### The pressure required for a chosen mean nearest-neighbour distance in BaHfTi2O7 (Imma)

At which pressure does the mean nearest-neighbour distance of BaHfTi2O7 (Imma) come to 1.9844 Å, to within 0.0020 Å? We answer this question with PBEsol calculations in the unnamed code. The search is restricted to the settings at which runs can be performed, namely 0, 4, 8, 12 and 16 GPa.

The first run, at 0 GPa, gives 2.0094 Å.

Because pressure usually brings the atoms closer together, a result that is too high tells us on which side of the current setting to look. The next run uses 4 GPa and yields 1.9969 Å.

From a linear estimate based on the last two runs, the target should be reached at about 8.0 GPa. The run at 8 GPa, the nearest possible setting, gives 1.9857 Å.

This value is close enough to 1.9844 Å, and the search is complete after three runs.